Goal: one of 14 point defects in crystals that contain silicon with a defect formation energy of 1.1 eV, within 0.1 eV. Candidates are calculated singly with PBEsol in GPAW. For each candidate, the maximum shift of a host atom from earlier calculations is:

| candidate | crystal structure | defect | max. shift of a host atom (Å) |
|---|---|---|---|
| Si3Ge3N8 | Imm2 | O interstitial, cell of 29 atoms | 0.495 |
| Ba2SiGe | Amm2 | Ba vacancy (next to 8 Ba, 4 Ge and 3 Si), cell of 27 atoms | 0.180 |
| WSiC2 | P3m1 | C vacancy (next to 4 Si), −0.5% biaxial strain in the (0001) plane, cell of 31 atoms | 0.618 |
| SiGe4 | C2/m | Ge-on-Si antisite, cell of 30 atoms | 0.042 |
| Li2Si | R-3m | Si-on-Li antisite (13-fold site), cell of 24 atoms | 1.099 |
| SiGe | Imm2 | Si vacancy (site 3 of 5), cell of 31 atoms | 0.335 |
| Si9Ge | R3m | Si vacancy (site 8 of 9), cell of 29 atoms | 2.014 |
| SiC | I4/mmm | C vacancy, +2% biaxial strain in the (001) plane, cell of 31 atoms | 0.088 |
| Ti2WSi6 | C222 | Ti-on-W antisite, cell of 36 atoms | 0.029 |
| Si3Ge4Pb | P-4m2 | Si-on-Ge antisite (next to 2 Pb and 2 Si), cell of 32 atoms | 0.040 |
| Si3Ge3Sn2 | P3m1 | Si-on-Ge antisite (next to 4 Sn), cell of 32 atoms | 0.041 |
| Si2Ge5C | P3m1 | C-on-Si antisite (next to 4 Ge), cell of 32 atoms | 0.270 |
| Si4Ge3Sn2C3 | P3m1 | Sn-on-Si antisite (site 1 of 4), cell of 36 atoms | 0.183 |
| Si5SnC6 | Pm | Si vacancy (site 3 of 5), cell of 23 atoms | 0.817 |

In earlier results for point defects in crystals that contain silicon, the defect formation energy was mostly higher when the maximum shift of a host atom was larger. This guides the search.

The search begins with the Si-on-Ge antisite in Si3Ge3Sn2. Its defect formation energy is 0.1 eV.

Too low, so I move to a larger maximum shift of a host atom and pick the Si vacancy in SiGe (0.335 Å). The result is 2.8 eV.

From the last two results, a linear estimate puts the target at a maximum shift of a host atom of about 0.150 Å. Among the remaining crystals, the Ba vacancy in Ba2SiGe is closest with 0.180 Å. It gives 2.1 eV.

Above the target. A crystal with a smaller maximum shift of a host atom comes next, the Ge-on-Si antisite in SiGe4 with 0.042 Å, giving 0.0 eV.

A straight line through the last two results puts the target at a maximum shift of a host atom of about 0.114 Å. Of the candidates left, the C vacancy in SiC comes nearest, with 0.088 Å, and it gives 1.1 eV.

That matches the target of 1.1 eV within the tolerance, and I stop after five runs.